This brief looks for the strain along [111] under uniaxial stress at which BP (zinc blende) has a minimum direct gap of 3.024 eV, to within 0.020 eV. The calculations use PBEsol and are run with VASP. For reference, the available settings are -3, -2, -1 and 0 %, and no others.

At 0 %, the first calculation yields 3.374 eV. A value above the target at the outermost setting leaves settings on one side only. The next, −1 %, yields 3.257 eV. A straight line through the last two runs reaches the target at about −3.0 %. The nearest available setting is −3 %, which gives 3.018 eV. The result meets the target within the tolerance, which ends the search after three runs.